Here's the question: at which thickness of a film with (11-20) faces does the mean nearest-neighbour distance of BN (wurtzite) reach 1.487 Å, to within 0.002 Å? We answer it with LDA calculations in VASP 6.6.1. Here the choice is fixed in advance: a run is possible at 3.8, 5.1, 6.4 and 7.7 Å and at no other setting.

Our first run is at 3.8 Å, and it returns 1.448 Å.

Look at where we started: an end of the range, and the value was already too low. Only one direction is left, so we go to 6.4 Å, which gives 1.481 Å.

Right direction, but not far enough yet. Next is 7.7 Å, further along, with 1.486 Å.

Close enough to 1.487 Å, and the search ends after three runs.